Among 8 films with (11-20) faces that contain sulfur, we look for one with a minimum direct gap of 2.356 eV ± 0.060 eV. Candidates are calculated one by one with LDA in GPAW. The mean nearest-neighbour distance of every candidate is known from earlier calculations and listed below.

```
candidate        crystal structure   film  mean nearest-neighbour distance (Å)
Pb3TeSeS(11-20)               P3m1  8.6 Å                                2.794
CdHgTeS(11-20)                P3m1  4.3 Å                                2.490
Zn2SeS(11-20)                 P3m1  5.8 Å                                2.284
NaAlSeS(11-20)                 R3m  5.4 Å                                2.418
MgSnSeS(11-20)                 R3m  5.9 Å                                2.537
Pb3SeS2(11-20)               P-3m1  8.4 Å                                2.720
Hg2TeS(11-20)                  R3m  6.5 Å                                2.545
NaLuS2(11-20)                 R-3m  3.8 Å                                2.539
```

In earlier results on films with (11-20) faces that contain sulfur, the minimum direct gap was mostly smaller for those with a larger mean nearest-neighbour distance. This trend guides the choice. The first candidate is CdHgTeS(11-20), with a minimum direct gap of 1.805 eV. The result lies below the target. A crystal with a smaller mean nearest-neighbour distance comes next, NaAlSeS(11-20) (2.418 Å), and gives 1.574 eV. NaAlSeS(11-20) goes against the rule of thumb, since its result lies further from the target. The mean nearest-neighbour distance alone does not decide the outcome. To raise the value, the next choice has a smaller mean nearest-neighbour distance: Zn2SeS(11-20), with 2.284 Å, giving 2.382 eV. This is the crystal the search was looking for. It took three runs.